Which crystal fits? A target electron affinity among films with (001) faces

We search 13 films with (001) faces for an electron affinity of 3.8 eV, within 0.1 eV. Each candidate needs its own calculation. These use HSE06@PBE in GPAW. The structures used here come from an earlier relaxation with PBEsol. The table below lists the band gap of each candidate from earlier calculations.

```
candidate	crystal structure	film	band gap (eV)
NaZnF3(001)	Pnma	8.1 Å	6.123
KI(001)	rock salt	10.5 Å	4.938
NaSb(001)	P2_1/c	16.4 Å	1.198
TeO2(001)	–	9 Å, Te at the surface	3.678
KF(001)	rock salt	5.3 Å	7.060
SrWO4(001)	I4_1/a	8.9 Å	6.330
Zr3Sn2O10(001)	–	8 Å, Sn at the surface	3.263
SrZnO2(001)	Pnma	16.9 Å	3.694
Ga2O3(001)	C2/m	11.3 Å	2.851
ZrS2(001)	P2_1/c	9.3 Å	2.063
Na3PTeS3(001)	–	14 Å, Te at the surface	2.567
PbI2(001)	rutile	11.8 Å	2.460
TaAlO4(001)	P2/c	7.3 Å	4.857
```

We know something about films with (001) faces from earlier results. When their band gap rises, their electron affinity mostly falls. So a candidate with a larger band gap likely has a smaller electron affinity.

We begin with KF(001), which gives 0.7 eV. Too low. We move to a smaller band gap and choose PbI2(001) (2.460 eV). The result is 3.7 eV. This crystal meets the tolerance. The search ends after two runs.